**Setting the mean nearest-neighbour distance of FeNi6Pt (P4/mmm) by means of the shear strain between [110] and [001]**

Calculations with VASP 6.6.1 at the PBEsol level were used to find the shear strain between [110] and [001] for which the mean nearest-neighbour distance of FeNi6Pt (P4/mmm) lies within 0.001 Å of 2.443 Å. I could run the calculations only at the following settings: 0, +1.2, +2.4 and +3.6 %.

I began at 0 %, which gave 2.466 Å. At the extreme setting used first, the result came out too high. This left settings on one side only, and the following run, at +1.2 %, gave 2.459 Å. According to a linear estimate, the target lies at about +3.9 %. The run at +3.6 %, as close to this as the settings allow, gave 2.443 Å. With this value inside the tolerance, I ended the search, having made three runs.